## Screening crystals that contain caesium by mean nearest-neighbour distance

Among 11 crystals that contain caesium, the aim was to find one whose mean nearest-neighbour distance is 2.95 Å, give or take 0.04 Å. Each candidate was calculated in turn with PET-OMat-S, using UPET. Here are the candidates with their mean atomic mass, which we already know:

```json
[
  {"candidate": "Cs2TlFeF6", "structure": "Fm-3m", "mean atomic mass (u)": 64.00},
  {"candidate": "Cs2Ag2IBr5", "structure": "Fmm2", "mean atomic mass (u)": 100.80},
  {"candidate": "CsLuScAsC", "structure": "P4_2mc", "mean atomic mass (u)": 87.95},
  {"candidate": "CsCu4S3", "structure": "P4/mmm", "mean atomic mass (u)": 60.41},
  {"candidate": "CsSnBr3", "structure": "cubic perovskite", "mean atomic mass (u)": 98.27},
  {"candidate": "CsMo2O6", "structure": "Fd-3m", "mean atomic mass (u)": 46.76},
  {"candidate": "CsRbSnBr6", "structure": "F-43m", "mean atomic mass (u)": 90.72},
  {"candidate": "Cs2CdCl4", "structure": "I4/mmm", "mean atomic mass (u)": 74.29},
  {"candidate": "CsFeMoP2", "structure": "I-4m2", "mean atomic mass (u)": 69.33},
  {"candidate": "Cs2AuPtO6", "structure": "Fm-3m", "mean atomic mass (u)": 75.39},
  {"candidate": "CsGeI2Br", "structure": "Pmm2", "mean atomic mass (u)": 107.85}
]
```

Earlier results for crystals that contain caesium show that those with a higher mean atomic mass mostly have a larger mean nearest-neighbour distance, and I used that to guide the choice. The first candidate was Cs2TlFeF6, with a mean nearest-neighbour distance of 2.32 Å. The value falls short, which calls for a higher mean atomic mass. CsSnBr3, with 98.27 u, gave 3.20 Å. A straight line through the last two results puts the target at a mean atomic mass of about 88.53 u. Of those left, CsLuScAsC comes nearest with 87.95 u, and it gave 2.63 Å. Going by a straight line through the last two results, the target should lie at a mean atomic mass near 93.74 u. I chose CsRbSnBr6 (90.72 u), the closest of those not yet tried, and got 2.94 Å. So this is the crystal in question, and the search ended after four runs.